Calculations with PET-OMAD-S in UPET are carried out on 11 crystals of three elements, one at a time, to find one with a transverse speed of sound of 1.90 km/s, within 0.10 km/s.

Values of the mean nearest-neighbour distance from earlier calculations are available for each candidate and are shown in the table below.

```
candidate          mean nearest-neighbour distance (Å)
ZrTa2C3 (Immm)                                   2.229
LaMg4Si3 (P4/mmm)                                2.693
GeSeS (Pc)                                       2.281
ZrV3C4 (Pm-3m)                                   2.139
W2MoSi6 (Fmmm)                                   2.592
ZrHf2C3 (P-3m1)                                  2.310
CsK3H4 (Pm-3m)                                   2.914
TaNbW2 (C2/m)                                    2.777
Ga2BiP (I-42d)                                   2.460
B5P3N2 (R3m)                                     1.730
Ta2VC3 (Immm)                                    2.153
```

Earlier results for crystals of three elements show that those with a larger mean nearest-neighbour distance mostly have a lower transverse speed of sound. This relation is used to guide the choice of candidates.

1. Starting with Ta2VC3, the result obtained is 3.68 km/s.
2. The value lies above the target. The search therefore moves to W2MoSi6, whose mean nearest-neighbour distance of 2.592 Å is larger, and obtains 4.35 km/s.
3. Against the expected trend, W2MoSi6 lies further from the target than before. The mean nearest-neighbour distance evidently does not determine the result alone, and the search proceeds. Since the result exceeds the target, the next candidate should have a larger mean nearest-neighbour distance. CsK3H4, at 2.914 Å, is selected and yields 1.96 km/s.

This is the crystal that was sought, and the search concludes here.